Which biaxial strain in the (0001) plane brings the mean nearest-neighbour distance of InCuTe2 (R3m) to 2.6016 Å? We accept results within 0.0020 Å. Each run is done with VASP 6.6.1 at the PBEsol level. Runs are only possible at -1.6, -0.8, 0, +0.8 and +1.6 %.

The search begins at 0 %, with a result of 2.6190 Å.

So far the result is too high. From physics, stretching a crystal usually moves its atoms apart. The next setting is chosen on the side this points to. −1.6 % gives 2.6017 Å. This value is close enough to the target of 2.6016 Å. The search took two runs.